Finding the biaxial strain in the (110) plane at which CdGeP2 (I-42d) reaches a target volume per atom

The question is at which biaxial strain in the (110) plane the volume per atom of CdGeP2 (I-42d) reaches 21.573 Å³, within 0.040 Å³. We answer it with PBEsol calculations in the unnamed code. The available runs are at -3, -2, -1 and 0 % only.

Starting from 0 %, we obtain 22.118 Å³. The current value is too high, and stretching a crystal usually gives it more volume. So the next run uses -1 %. The result is 21.836 Å³.

Fit a straight line to the last two results and the target lands at roughly -1.9 %. At -2 %, the nearest setting, we get 21.566 Å³. That is inside the tolerance. No further runs are needed.